At which biaxial strain in its plane does the ionisation energy of HfSn2Se5S (single layer) reach 5.92 eV, within 0.01 eV? This is answered here by calculations with PBEsol in VASP 6.6.1. The runs were limited to -1.5, -0.75, 0, +0.75 and +1.5 %, and any answer has to be chosen from among these settings.

Run one is made at −0.75 %. It gives 5.82 eV. The value is below the target. One run alone does not show the direction, so we try 0 % next and obtain 5.88 eV.

From the last two runs, a linear estimate places the target at roughly +0.50 %. The next run is at +0.75 %, the closest available setting, and yields 5.94 eV. No available setting meets the target. Of the neighbouring settings 0 % and +0.75 %, whose results bracket 5.92 eV, neither is close enough, and +0.75 % comes nearest with 5.94 eV. Linear interpolation between them puts the target at about +0.50 %.

Each run mentioned above appears in the table below, listed in the order of execution.

```
strain (%)  ionisation energy (eV)
−0.75                         5.82
0                             5.88
0.75                          5.94
```